What pressure puts the volume per atom of BaCaHf2O6 (I-42m) at 13.277 Å³? Within 0.020 Å³ is good enough. We try settings one by one with PBEsol in the unnamed plane-wave code. The choices are 0, 1.5, 3 and 4.5 GPa. Those are the only settings we can run.

At 0 GPa, the result is 13.530 Å³. That's our starting point.

So far the value is too high. We know that pressure lowers the volume per atom. So the next setting is 3 GPa. It gives 13.285 Å³.

That is inside the tolerance. We end the search after two runs.